**Crystals of space group C2/m that contain oxygen: screening by mean nearest-neighbour distance**

For 9 crystals of space group C2/m that contain oxygen, the question is which one has a mean nearest-neighbour distance of 2.033 Å within 0.020 Å. Runs use r2SCAN with VASP 6.6.1, one crystal at a time.

Each candidate with its known mean atomic mass:

| candidate | mean atomic mass (u) |
|---|---|
| CdSiO3 | 37.7 |
| Zr3Nb2O10 | 41.3 |
| K2WO4 | 46.6 |
| KHgO | 85.2 |
| Bi4AsIO4 | 110.2 |
| Ga2In2GeO8 | 43.8 |
| ZrO2 | 41.1 |
| LuTaO4 | 70.0 |
| CaV2O6 | 26.4 |

The candidates are crystals of space group C2/m that contain oxygen. Earlier results for crystals of space group C2/m that contain oxygen indicate that a higher mean atomic mass mostly comes with a larger mean nearest-neighbour distance, and this guides which candidate is tried.

ZrO2 comes first and gives 2.008 Å.

Below target, so a higher mean atomic mass is needed. Ga2In2GeO8, at 43.8 u, gives 1.880 Å.

Contrary to the rule of thumb, Ga2In2GeO8 moves the result away from the target, which shows that the mean atomic mass is not the only factor. The search continues. The next candidate, K2WO4, has a higher mean atomic mass of 46.6 u and gives 2.043 Å.

The value lies within the tolerance, so this crystal is the answer to the search.